# Search among crystals of space group P4/mmm for a specified formation energy

Using VASP with PBE, 12 crystals of space group P4/mmm are screened one at a time for a formation energy of -2.1725 eV/atom, within 0.0800 eV/atom.

Earlier calculations give the mean nearest-neighbour distance for every candidate, as listed below.

| candidate | mean nearest-neighbour distance (Å) |
|---|---|
| GdY2SbC | 2.65 |
| HfTaSiC | 2.45 |
| EuPd2As2 | 2.72 |
| Sr3Fe2CoO6 | 2.12 |
| BaAl2SnO6 | 2.03 |
| Ge2SeS | 2.78 |
| CaAl2PbO6 | 2.04 |
| Ni3PdSi8 | 2.38 |
| TiAl2Cu | 2.65 |
| Zn2PdPt | 2.67 |
| GaHF2 | 1.81 |
| ZnGa2 | 2.67 |

Guided by earlier results for crystals of space group P4/mmm, where a larger mean nearest-neighbour distance mostly came with a higher formation energy, the search picks candidates accordingly.

Starting with GdY2SbC gives a formation energy of -0.6772 eV/atom.

The value is above target. A smaller mean nearest-neighbour distance should help, so CaAl2PbO6 (mean nearest-neighbour distance 2.04 Å) was run next and gives -2.1986 eV/atom.

Target of -2.1725 eV/atom met. This crystal is the one the search was after.